**In2TeSe (single layer): film height controlled by share of Se replaced by S**

Question: at which share of Se replaced by S does the film height of In2TeSe (single layer) reach 5.711 Å, within 0.003 Å? Calculations with r2SCAN in VASP 6.6.1 answer it. Runs are possible only at the following settings: 0, 33.3, 66.7 and 100 %.

The first run, at 0 %, gives 5.705 Å. An extreme setting was tried first, and its value is too low. The search therefore moves to the remaining side, starting with 66.7 %, which yields 5.792 Å. With the target between the results at 0 % and 66.7 %, the next setting is 33.3 %, giving 5.712 Å. This lies within the tolerance of the target, so no further run is needed. Total: three runs.